# Finding the biaxial strain in the (0001) plane that gives Nb2CN (P-3m1) a chosen minimum optical phonon frequency

For Nb2CN (P-3m1), what biaxial strain in the (0001) plane gives a minimum optical phonon frequency of 156.00 cm⁻¹ within 0.70 cm⁻¹? Calculations with PET-OMat-S, done in UPET 0.3.1, will tell us. Keep in mind that the search is limited to the settings -1, 0, +1 and +2 %, because runs can only be carried out at these.

A first run at +1 % returns 162.59 cm⁻¹. The value is above the target. With only one point we cannot yet say in which direction to move, so we try 0 % next and get 167.57 cm⁻¹. Drawing a straight line through the last two results, we expect the target near +2.3 %. We take the closest setting we can, +2 %, and get 155.53 cm⁻¹. This result meets the target within the tolerance, so we stopped the search at this point.